Lattice parameter c of ZrHfPb2O6 (P4/mmm) as a function of pressure

Sought: the pressure that gives ZrHfPb2O6 (P4/mmm) a lattice parameter c of 4.056 Å ± 0.003 Å. Method: PET-OMAD-S. Program: UPET. Calculations are available only at 0, 3, 6 and 9 GPa.

An initial calculation at 0 GPa gives 4.124 Å. It is known that pressure usually shortens the lattice parameters. As the value so far is too high, the search continued with 6 GPa. The result was 4.078 Å. A straight line through the last two results puts the target near 8.9 GPa. At 9 GPa, the nearest setting available, the value is 4.058 Å. The deviation from the target 4.056 Å is within the tolerance, so the search stops here.